Target: a density of 7.20 g/cm³ (tolerance 0.01 g/cm³) for Ni2RuMo3Si3 (P3m1), to be reached by adjusting the biaxial strain in the (0001) plane. Method PBE, code VASP. The available settings are -0.5, 0, +0.5 and +1 %, and runs at any other setting are not possible.

Run 1, at 0 %: 7.16 g/cm³. The result so far is too low, and stretching a crystal usually lowers its density. This points to -0.5 %. Result: 7.20 g/cm³. That meets the target of 7.20 g/cm³. Search complete.